Exercise: at which pressure does the linear thermal expansion coefficient at 300 K of CsF (rock salt) reach 23.84 ×10⁻⁶/K, within 0.90 ×10⁻⁶/K? We answer this with calculations using PET-OMAD-S in UPET 0.3.1. A calculation is possible at 0, 1, 2 and 3 GPa, but at no other setting.

First, a run at 1 GPa. This gives 28.88 ×10⁻⁶/K.

We are too high, but one run cannot show the way. The next run is at 3 GPa. It gives 19.50 ×10⁻⁶/K.

Fit a straight line to the last two points. The target falls at about 2.1 GPa. So the next run is at 2 GPa. It gives 23.64 ×10⁻⁶/K.

This value is close enough to the target of 23.84 ×10⁻⁶/K. The search stops here.